### Maximum gap near the Fermi level as a selection criterion for point defects in crystals that contain antimony

Which of 9 point defects in crystals that contain antimony has a maximum gap near the Fermi level of 1.312 eV, within 0.010 eV? The maximum gap near the Fermi level is calculated with LDA in SIESTA, one candidate at a time.

The table below gives the change in volume per atom of every candidate, taken from earlier calculations.

```
candidate    crystal structure                      defect  change in volume (%)
Sc2GeSb2Se7              P-3m1                     4.76% I                  0.88
InAlSb2                   P3m1                    11.1% Zn                 -1.45
GaAlSb2                    R3m                      25% Zn                 -0.62
Ag3SbS3                    R3c   N-doped, cell of 28 atoms                 -3.12
BiSbTeSe2                  R3m                    14.3% As                 -1.47
Ba2AlSbO6                Fm-3m  Zn-doped, cell of 40 atoms                  1.90
GeSb2Te4                   R3m  Se-doped, cell of 28 atoms                 -0.90
MgTiNi2Sb2               I-42d                      25% Te                  0.65
GeSb2Se4                   R3m  As-doped, cell of 28 atoms                 -1.05
```

Earlier results for point defects in crystals that contain antimony show that those with a larger change in volume per atom mostly have a larger maximum gap near the Fermi level. This guides the choice of candidates. The first candidate is MgTiNi2Sb2 with 25% Te. Its maximum gap near the Fermi level comes out as 0.443 eV. Since the value falls short of the target, we turn to a crystal with a larger change in volume per atom, Zn-doped Ba2AlSbO6 (1.90 %). Its result is 1.311 eV. Its result lies within the tolerance, so this is the crystal that was looked for.